Search over share of N replaced by B for a target lattice parameter a in Sr2N (R-3m)

The search described below seeks the share of N replaced by B at which Sr2N (R-3m) has a lattice parameter a of 3.833 Å, within 0.007 Å, with every run done with PBEsol in VASP 6.6.1. Runs are available at 0, 8.33, 14.29 and 25 % and at no other settings, which means the setting in question can only be one of these.

The search begins at 0 %, where the result is 3.798 Å.

The first run sat at one end of the available settings, and its value came out too low. That left settings on one side only, so the search moved to 14.29 %, which gave 3.863 Å.

From a straight line through the last two runs, the target should be reached at about 7.7 %. The next run is therefore made at 8.33 %, the nearest setting available, and gives 3.836 Å.

Since the value is within the tolerance, the search ends at this run, having used three runs in total.

Taken together, the runs described above are summarized below in the order of their execution.

| share replaced (%) | a (Å) |
|---|---|
| 0 | 3.798 |
| 14.29 | 3.863 |
| 8.33 | 3.836 |